A search was made for the biaxial strain in the (11-20) plane that brought the minimum direct gap of BaSrO2 (R-3m) to 2.417 eV, within 0.010 eV, using calculations with PBEsol in GPAW. No settings other than -3.6, -2.4, -1.2 and 0 % could be used for the runs.

The search began at 0 %, where the result was 2.472 eV. Because the opening run sat at an extreme of the range and its result exceeded the target, the search continued from the one side left open. Setting −2.4 % was tried next and yielded 2.311 eV. A linear estimate from the last two runs placed the target near −0.8 %. The run was made at the closest available setting, −1.2 %, and gave 2.417 eV. The value was within the tolerance, so the search concluded after three runs.